It was to be found at which pressure the minimum direct gap of LiC (Immm) comes to 4.57 eV, within 0.02 eV. For this, calculations were run with HSE06@PBE in GPAW. The crystal structures had been relaxed with r2SCAN before these calculations were made. Runs can only be carried out at the following settings: 0, 2, 4 and 8 GPa.

The search was started at 0 GPa, where 4.70 eV was obtained. Since the first run already used an extreme setting and its value came out too high, the search could only continue in one direction. The next run was made at 2 GPa, which gave 4.57 eV. With this result the target of 4.57 eV is reached within the tolerance, and the search was ended after two runs.